I looked for a crystal among 12 crystals of the Cu3Au type whose elastic constant C12 is 108.4 GPa, allowing 3.0 GPa either way, using PET-OMat-S in UPET on one candidate at a time.

I list the mean nearest-neighbour distance of each candidate here, as known from earlier calculations.

```
candidate  mean nearest-neighbour distance (Å)
GdTl3                                    3.405
HfAg3                                    2.997
NiMo3                                    2.734
Ti3Ag                                    2.895
AlNi3                                    2.514
NbCo3                                    2.577
Cu3Ag                                    2.660
TiCo3                                    2.527
YNi3                                     2.719
Cd3Ni                                    2.953
MnAl3                                    2.735
ZrZn3                                    2.879
```

In earlier results for crystals of the Cu3Au type, the mean nearest-neighbour distance and the elastic constant C12 mostly move in opposite directions, with a larger mean nearest-neighbour distance usually meaning a lower elastic constant C12. This guides my choice.

I start with Ti3Ag, which gives 84.3 GPa. The result is too low. Next is MnAl3, whose mean nearest-neighbour distance is smaller at 2.735 Å, and it gives 71.3 GPa. Against the rule of thumb, MnAl3 takes the value further from the target. So the mean nearest-neighbour distance is not the only factor, and the search continues. To bring the value up I go to a smaller mean nearest-neighbour distance: TiCo3 at 2.527 Å gives 152.4 GPa. Going by a straight line through the last two results, the target lies near a mean nearest-neighbour distance of 2.640 Å. The closest remaining candidate is Cu3Ag, at 2.660 Å, which gives 110.0 GPa. This is the crystal I was looking for.